At which biaxial strain in the (010) plane does the effective electron mass of W3MoSe2S6 (Imm2) come to 0.72 mₑ, within 0.01 mₑ? This is determined with GFN1-xTB in tblite 0.8.0. The accessible settings are limited to -2, 0, +1 and +2 %.

The calculation at 0 % comes first and gives 0.79 mₑ.

This is too high, and one run does not show which way to go, so a second run is made at +1 %. It gives 0.72 mₑ.

This is within tolerance of the target, and the search ends.